Which of 8 crystals that contain indium has a Debye temperature of 480.96 K, to within 10.00 K? To answer this, the Debye temperature is calculated with MACE-MPA-0 in MACE for one candidate at a time.

Known values of the mean atomic mass for all candidates are collected in the table below.

```
candidate   structure  mean atomic mass (u)
AlInO3            R-3                 37.96
CrIn2TeO8        Cmmm                 44.77
GaIn6P7            R3                 69.68
In5SbAs4          R3m                 99.55
InNO4          P3_121                 32.14
Ga3InP4         P-43m                 55.99
AlInAg2Te4     P222_1                108.49
Sc2AlInO6       P-6m2                 32.77
```

Previous results for crystals that contain indium indicate that the Debye temperature is mostly lower where the mean atomic mass is higher. This relation informs the selection.

1. AlInAg2Te4 is calculated first and gives 158.58 K.
2. This result is too low, so a crystal with a lower mean atomic mass is taken next: CrIn2TeO8, with a mean atomic mass of 44.77 u. It gives 474.05 K.

This identifies the crystal sought, and the search concludes after two runs.